I want the share of Zn replaced by Mg at which ZnSiN2 (Pna2_1) has a band gap of 3.477 eV, to within 0.030 eV. To find it, I run PBEsol calculations in VASP 6.6.1. For the calculations, I am limited to 0, 25, 50, 75 and 100 %.

At 25 % I obtain 3.429 eV.

This is too low, and one run does not tell me which way to go, so I try 50 %. It gives 3.493 eV.

I am now within the tolerance of the target and stop after two runs.

Interpolation between the runs places exactly 3.477 eV near 43.8 %.